# Worked example: the share of Ta replaced by Nb at which TaSe2 (single layer) reaches a given work function

We wish to know the share of Ta replaced by Nb at which the work function of TaSe2 (single layer) comes to 5.423 eV, give or take 0.009 eV. Calculations with PBEsol, carried out in GPAW with local orbitals, will settle the question. The calculations can be carried out only at the following settings: 0, 25, 75 and 100 %.

We begin at 25 % and obtain 5.490 eV. Since the result is too high and its trend is not yet known, a second calculation is carried out at 75 %, giving 5.576 eV.

The direction was wrong, so 0 %, on the opposite side, comes next, giving 5.423 eV. The value is now close enough to 5.423 eV, and no further runs are needed.